## Pressure as a means to set the volume per atom of BaSn2PbO6 (P4/mmm)

For BaSn2PbO6 (P4/mmm), the volume per atom is to reach 13.54 Å³, within 0.08 Å³. The pressure needed for this is found with PBEsol calculations in Quantum ESPRESSO 7.5. Runs are available only at 0, 5, 10 and 15 GPa.

At 10 GPa, the first run gives 13.05 Å³.

The result so far is too low. Since pressure lowers the volume per atom, the next setting is 0 GPa. It gives 13.79 Å³.

A straight line through the last two points crosses the target at about 3.4 GPa. The run at 5 GPa, the nearest setting, gives 13.39 Å³.

The best available setting is 5 GPa, with 13.39 Å³. It is not within the tolerance of the target, 13.54 Å³. The target falls between the results of the neighbouring settings 0 GPa and 5 GPa. Interpolating linearly between them gives about 3.1 GPa.

The table below lists all runs in the order in which they were made.

| pressure (GPa) | volume per atom (Å³) |
|---|---|
| 10 | 13.05 |
| 0 | 13.79 |
| 5 | 13.39 |